### Tuning the mean nearest-neighbour distance of Cr2Al (I4/mmm) by pressure

The target is a mean nearest-neighbour distance of 2.4269 Å for Cr2Al (I4/mmm), with a tolerance of 0.0010 Å. We vary the pressure and compute each setting with HSE06 in the unnamed code. We restrict the calculations to the settings 0, 2, 4 and 6 GPa, since the setup admits no others.

Starting at 6 GPa, we find 2.4069 Å. So far the value is too low. We know that pressure usually brings the atoms closer together. The next run therefore uses 4 GPa and returns 2.4130 Å. A straight line through the two latest runs points to about -0.6 GPa. The closest available setting, 0 GPa, returns 2.4263 Å. The result meets the target of 2.4269 Å within the tolerance, so the search stops here.